Calculations with rev-vdW-DF2 in VASP 6.6.1 were used to determine at which biaxial strain in the (010) plane the density of Sn4Se5S3 (Cm) comes to 5.459 g/cm³, within 0.020 g/cm³. Runs are available at -4.5, -3, -1.5 and 0 % and at no other settings, which means the setting in question can only be one of these.

A first calculation at 0 % yields 5.333 g/cm³. It is known that stretching a crystal usually lowers its density. With the current value too low, this pointed the search toward -1.5 %, and the run there gave 5.459 g/cm³. This lies within the tolerance, so the search ends here after two runs.